**Screening of crystals of three elements by effective electron mass**

From a set of 15 crystals of three elements, a crystal with an effective electron mass of 0.39 mₑ, allowing a deviation of 0.03 mₑ, is to be found. Each candidate is calculated individually in VASP 6.6.1 at the HSE06 level. Relaxed structures from PBEsol served as input for the calculations reported here.

For each candidate, the band gap obtained in earlier calculations is shown below.

```
candidate  structure  band gap (eV)
Al2AsP        Pmn2_1           2.33
Mg3ZnTe4          Cm           2.61
ZnCd3Te4          Cm           1.70
LiHS          Pmc2_1           4.68
KTlO            C2/m           1.85
TiCdN2         I-42d           2.81
AgHS          Pmc2_1           2.19
NaHS          Pmc2_1           4.29
GaBN2           P3m1           4.78
ScBN2           P3m1           3.18
MgZnO2         I-42d           3.72
PbTiO3          Amm2           3.04
ZnCd3S4        P-43m           2.42
ZnCd3Se4       P-43m           1.73
CaTiO3          Amm2           3.83
```

For crystals of three elements, it is known from earlier results that a larger band gap is mostly accompanied by a larger effective electron mass. This trend is used to select the next candidate.

A first calculation is made for TiCdN2, yielding 0.63 mₑ. A smaller band gap is sought in the next candidate because the last result lies above the target. This leads to KTlO, with 1.85 eV, which gives 0.39 mₑ. This is within the tolerance around the target of 0.39 mₑ, so this crystal is the one sought. The search is ended after two runs.